# Strain along [010] under uniaxial stress as a control on the transverse strain of WMoN2 (Imm2)

Calculations with PBEsol in VASP are used to determine the strain along [010] under uniaxial stress at which WMoN2 (Imm2) has a transverse strain of 0.27 %, to within 0.03 %. No settings other than -1, -0.5, +0.5 and +1 % were considered in the runs.

The search opens with a run at -0.5 %, which gives 0.14 %. The current value is too low, and the physics offers a clear guide here: a crystal that is stretched in one direction usually shrinks across it. Following this, the search turns to -1 %, where the value is 0.28 %.

With 0.28 % at -1 %, the target is met, and the search is complete after two runs. Interpolated between the runs, the setting for exactly 0.27 % is about -0.964 %.